For YGa2InO6 (P-3m1), a band gap of 1.950 eV is wanted, within 0.020 eV. The biaxial strain in the (0001) plane that gives it is found from PBEsol calculations in Quantum ESPRESSO 7.5. Runs are possible only at -3, -1.5, 0, +1.5 and +3 %.

A first run at 0 % gives 1.918 eV. Too low a value is obtained. One run does not show the direction. A second run is therefore made at -1.5 %, with 1.996 eV. The target of 1.950 eV is bracketed by -1.5 % and 0 %. These settings are neighbours, so nothing lies between them. Neither result is within the tolerance. 0 % gives the closest value, 1.918 eV. The estimate from a straight line between the two is about -0.6 %.